# Screening crystals that contain zirconium for a target mean nearest-neighbour distance

Which of 12 crystals that contain zirconium has a mean nearest-neighbour distance of 2.8653 Å, within 0.0300 Å? We calculate the mean nearest-neighbour distance for one candidate at a time with PBEsol in VASP 6.6.1.

The table lists the mean atomic mass of each candidate. These values are already known.

| candidate | mean atomic mass (u) |
|---|---|
| ZrTa2PbSe8 (Cm) | 107.7 |
| Zr4Al2SbP (Pm) | 71.4 |
| ZrHfTi2O8 (C2) | 41.1 |
| ZrHfNb2O8 (I-4) | 48.6 |
| Zr5Sb4 (P6_3/mcm) | 104.8 |
| Cs2ZrCl6 (Fm-3m) | 63.3 |
| SrCaZr2O6 (Amm2) | 40.6 |
| Zr3Hf4TiO4 (Cm) | 91.6 |
| ZrSi2SnO8 (Immm) | 32.8 |
| ZrTi2CrC4 (C2/m) | 35.9 |
| ZrNi4Pd (F-43m) | 72.1 |
| Zr3HfSe8 (Amm2) | 90.3 |

Among crystals that contain zirconium, a higher mean atomic mass mostly goes with a larger mean nearest-neighbour distance. Earlier results show this, and the search uses it. Candidate 1 is Zr3HfSe8, with a result of 2.6647 Å. Too low. We pick a candidate with a higher mean atomic mass, Zr5Sb4 (104.8 u). The result is 2.8851 Å. This crystal is the match. The search took two runs.